Finding the share of Te replaced by Se at which CaTe (rock salt) reaches a target shear modulus

In this protocol the share of Te replaced by Se is varied until the shear modulus of CaTe (rock salt), calculated with PBEsol in VASP 6.6.1, matches 27.0 GPa within 0.5 GPa. Only the settings 0, 25, 50, 75 and 100 % are admissible in the runs, which means that the search proceeds over these values alone.

At 75 %, the starting point of the search, the result is 31.4 GPa. The first value is above the target, and to learn which direction to take, we perform a second run at 50 %, where the result is 29.0 GPa. A linear estimate based on the two latest runs puts the target near 29 %. Running at 25 %, the nearest available setting, we obtain 27.0 GPa. The result therefore agrees with the target of 27.0 GPa within the tolerance, and no further runs are needed.

For reference, all runs are summarized below in the order in which they were made.

```json
[
  {"share replaced (%)": 75, "shear modulus (GPa)": 31.4},
  {"share replaced (%)": 50, "shear modulus (GPa)": 29.0},
  {"share replaced (%)": 25, "shear modulus (GPa)": 27.0}
]
```